We look for the share of Cu replaced by Zn at which the formation energy of CaCu5 (P6/mmm) equals -0.13 eV/atom, allowing a tolerance of 0.01 eV/atom. The answer comes from calculations with LDA in SIESTA. Keep in mind that runs exist only for 0, 20, 60 and 80 %, so the answer must be one of these settings.

The search starts at 0 %, and the value there is -0.09 eV/atom. The search began at one boundary of the settings, where the value proved too high. Moving to the only side left, it tries 20 % and finds -0.13 eV/atom. Since this lies within the tolerance, the search is finished.